**The defect formation energy of silicon vacancies: a screening**

This search goes through 13 silicon vacancies to find a defect formation energy of 12.6 eV, within 0.4 eV. We calculate the defect formation energy with PBE in the unnamed plane-wave code for one crystal at a time.

Earlier calculations give the outward shift of the neighbours of each candidate, as the following table lists.

```
candidate,crystal structure,defect,mean outward shift of neighbours (Å)
LiCrSi2O6,C2/c,"Si vacancy, cell of 39 atoms",0.20
MoSi3C4,Cm,"Si vacancy (site 3 of 6), cell of 31 atoms",0.17
TaW3Si7Ge,Cm,"Si vacancy (site 6 of 7), cell of 35 atoms",0.00
Pt3IrSi4,Pm,"Si vacancy (site 4 of 4), cell of 31 atoms",-0.01
SnSiO4,Cmmm,"Si vacancy, cell of 23 atoms",0.22
Si5Ge3Sn6,Cm,"Si vacancy (next to 1 Ge and 3 Si), cell of 27 atoms",-0.54
Si3Ge3Sn2C2,P1,"Si vacancy (site 2 of 3), cell of 29 atoms",0.13
HfPdSi,Pnma,"Si vacancy, cell of 23 atoms",-0.05
GdPdRuSi2,I-4m2,"Si vacancy, cell of 24 atoms",0.01
Si10GeC,Cm,"Si vacancy (site 9 of 10), cell of 35 atoms",-0.28
Si4GeSn3,P2,"Si vacancy (site 2 of 3), cell of 31 atoms",-0.31
BaSi2,CdI2 type,"Si vacancy, cell of 53 atoms",-0.21
Y2Si2O7,C2/m,"Si vacancy, cell of 32 atoms",0.20
```

The choice follows a trend from earlier results for silicon vacancies: those with a larger outward shift of the neighbours mostly have a higher defect formation energy.

Starting with the Si vacancy in MoSi3C4, we find a defect formation energy of 5.1 eV.

Since the value is too low, we choose the Si vacancy in SnSiO4, with a larger outward shift of the neighbours of 0.22 Å. The calculation gives 12.7 eV.

That matches the target of 12.6 eV, and the search stops after two runs.